Search over share of Se replaced by S for a target maximum zone-centre vibration frequency in BeSe (zinc blende)

For BeSe (zinc blende), we searched for the share of Se replaced by S at which the maximum zone-centre vibration frequency equals 642.11 cm⁻¹ to within 1.00 cm⁻¹, using PET-OMAD-S as implemented in UPET 0.3.1. The setting can take only the values 0, 25, 50, 75 and 100 %, and no other values were available for the calculations.

The search begins at 100 %, with a result of 645.03 cm⁻¹. Because the first run was made at an extreme setting and its value came out too high, the search can move in one direction only. With 75 %, the result is 642.37 cm⁻¹. That result lies within the tolerance, so the search stops after two runs.